This search targets a minimum direct gap of 3.305 eV, within 0.030 eV, for AlN (P-6m2). The variable is the number of layers, and LDA calculations in PySCF supply each value. A prior relaxation with rVV10 supplies the crystal structures for these calculations. Only the settings 1, 2, 3 and 4 layers enter the calculations, so the answer must come from among them.

A first run at 4 layers returns 3.071 eV. Because the opening run already sits at the end of the range and falls short of the target, the search can only continue in one direction. The next run uses 3 layers and yields 3.284 eV. The value now falls within the tolerance, which ends the search after two runs.